### Finding a crystal with a target minimum direct gap among crystals of space group R3m

Among 15 crystals of space group R3m, I looked for one with a minimum direct gap of 1.09 eV (within 0.07 eV), calculating candidates one by one with PBEsol in VASP. Below, the candidates are listed with their mean atomic mass, known in advance.

```
candidate    mean atomic mass (u)
Pb5Se4S                       138
AgNO3                          34
Sc4ZnAs4S                      58
ZnPbS2                         84
NaNbO3                         33
NaAsSe2                        64
AgCSN                          41
NaBiSeS                        86
MgGa3InCdO8                    42
Mg2Zn2SeS3                     44
Na2Li2TeSe                     44
GeSnTeS                        88
Ti3CO8                         24
Hf2CoAuSn2                    142
CuAsS2                         51
```

For crystals of space group R3m, previous results indicate that the mean atomic mass and the minimum direct gap tend to move in opposite directions: where the mean atomic mass is higher, the minimum direct gap is mostly smaller. This informs the order of candidates. The first candidate is AgNO3, with a calculated minimum direct gap of 2.04 eV. The value is too high. Moving to a higher mean atomic mass, the next candidate was ZnPbS2, with 84 u, and it gave 1.55 eV. A linear estimate from the last two points places the target near a mean atomic mass of 131 u. The closest remaining candidate is Pb5Se4S, at 138 u, which yielded 1.05 eV. This is the crystal in question, and the search ends after three runs.